# Biaxial strain in the (001) plane as a control parameter for the minimum direct gap of PbS (rock salt)

Calculations at the PBE level with Quantum ESPRESSO were used to find the biaxial strain in the (001) plane for which the minimum direct gap of PbS (rock salt) equals 0.63 eV to within 0.01 eV. The search is limited to the values 0, +1.2, +2.4 and +3.6 %, at which calculations can be performed.

The first calculation, performed at 0 %, yielded 0.49 eV. The first run was performed at an end of the range of settings and fell short of the target. The remaining candidates therefore lay on one side only, and the calculation was repeated with +2.4 %, giving 0.60 eV.

Linear estimation from the last two runs gives approximately +3.1 %. The calculation was therefore performed at +3.6 %, the nearest setting available, and gave 0.63 eV. With this value, the target is reproduced within the tolerance, and the search was terminated.